At which thickness of a film with (11-20) faces does the band gap of ZnCdSe2 (R3m) reach 3.0 eV, within 0.1 eV? I answer this question with HSE06@PBE calculations in GPAW. Before these calculations, I relaxed the crystal structures with PBEsol. The settings at which I am able to carry out runs are 4.1, 6.2, 8.3 and 10.3 Å.

I start with a run at 6.2 Å and obtain 2.6 eV. The value so far is too low, but I do not yet know which way to go. A second run at 10.3 Å gives 2.3 eV. The direction was wrong. On the other side, at 4.1 Å, the value is 3.0 eV. That meets the tolerance, and the search is complete.